At which thickness of a film with (001) faces does BaF2 (Pnma) reach a band gap of 6.239 eV, within 0.020 eV? This is determined by calculations with PBE in GPAW 26.7.0. Calculations are available only at 4, 8, 12 and 16 Å.

At 16 Å, the first calculation yields 5.825 eV. The search started at an end of the setting range. That run gave a value below the target, so the remaining candidates all lie on one side of it. 8 Å is next and gives 5.890 eV. Continuing in the same direction, the run at 4 Å gives 6.250 eV. This value meets the target within the tolerance, and the search is finished after three runs.

For reference, the complete list of runs follows, ordered by time of execution.

| thickness (Å) | band gap (eV) |
|---|---|
| 16 | 5.825 |
| 8 | 5.890 |
| 4 | 6.250 |